Calculations with PBEsol in VASP 6.6.1 are carried out on 13 crystals of the Cu3Au type, one at a time, to find one with a minimum optical phonon frequency of 185.3 cm⁻¹, within 5.0 cm⁻¹. Earlier calculations provide the bulk modulus for every candidate, as summarised in the following table.

| candidate | bulk modulus (GPa) |
|---|---|
| Ag3Au | 133 |
| LaBi3 | 59 |
| NaCd3 | 39 |
| TiZn3 | 115 |
| Al3Ir | 166 |
| NbCo3 | 262 |
| Al3Co | 135 |
| TiPd3 | 208 |
| TiPt3 | 268 |
| ZnPt3 | 248 |
| LiGa3 | 55 |
| TiNi3 | 214 |
| Mn3Ge | 217 |

Earlier results for crystals of the Cu3Au type show that those with a higher bulk modulus mostly have a higher minimum optical phonon frequency. This relation is used to guide the choice of candidates.

The first calculation is carried out for LiGa3 and yields a minimum optical phonon frequency of 97.2 cm⁻¹.

As the result is too low, a candidate with a higher bulk modulus is taken next. For Mn3Ge (217 GPa), the calculation gives 183.2 cm⁻¹.

This crystal meets the criterion, and no further candidates need to be examined.